We require a crystal, from 10 crystals of three elements, whose minimum direct gap is 2.49 eV (tolerance 0.10 eV). Each candidate is calculated in turn with GPAW at the r2SCAN level. Structural relaxation was carried out separately, with PBE+D3(BJ), prior to these calculations. Known values of mean atomic mass for the candidates are as follows.

| candidate | structure | mean atomic mass (u) |
|---|---|---|
| Ga2TeSe | Cm | 86.5 |
| Al4SeS3 | P3m1 | 35.4 |
| GeSn2Se6 | P-31m | 87.1 |
| GaCuBr4 | P2/m | 75.5 |
| Au2WS4 | P-42m | 100.9 |
| YScCl6 | R3 | 43.3 |
| ZrSnS4 | P-3m1 | 56.4 |
| Zr2Se3S | P3m1 | 75.2 |
| CaZnCl4 | P2/m | 41.2 |
| TaAsCl8 | P2 | 53.9 |

Earlier results for crystals of three elements show that those with a higher mean atomic mass mostly have a smaller minimum direct gap. This guides the choice of candidates.

1. Starting with YScCl6, the minimum direct gap comes out at 4.55 eV.
2. Since the value is too high, the search moves to a higher mean atomic mass and takes Zr2Se3S (75.2 u), which yields 1.20 eV.
3. The straight line through the two latest results meets the target at a mean atomic mass of about 62.9 u. Among the remaining crystals ZrSnS4, with 56.4 u, is closest, and its result is 1.83 eV.
4. This is below the target, so a crystal with a lower mean atomic mass was chosen next: TaAsCl8, whose mean atomic mass is 53.9 u. It gives 2.55 eV.

This is the crystal sought, and the search ends after four runs.